In this example, the question is which of 8 crystals that contain gallium has a band gap of 5.3 eV, within 0.1 eV. We calculate the band gap for one candidate at a time, using PBE0 in VASP. For the geometry, the structures were taken as relaxed earlier with PBE.

The mean atomic mass of each candidate is already known, as listed in the table below.

```
candidate   structure  mean atomic mass (u)
AlGaBN3          P3m1                 24.92
AlGaInN3         P3m1                 42.26
GaInN2           P3m1                 53.14
AlGaInP3         P3m1                 50.74
AlGa2Sb3           Cm                 88.62
AlGaInAs3        P3m1                 72.72
Nb3Ga3N8           Pm                 42.85
Nb3AlGa2N8         Pm                 39.80
```

Here a trend helps: among crystals that contain gallium, a higher mean atomic mass mostly goes with a smaller band gap, according to earlier results. This guides which candidate to try next. We begin with Nb3AlGa2N8. Its calculated band gap is 3.4 eV. Because the result is too low, we choose AlGaBN3, whose mean atomic mass of 24.92 u is lower. Its result is 5.3 eV. Here we have found the crystal we wanted, after two runs.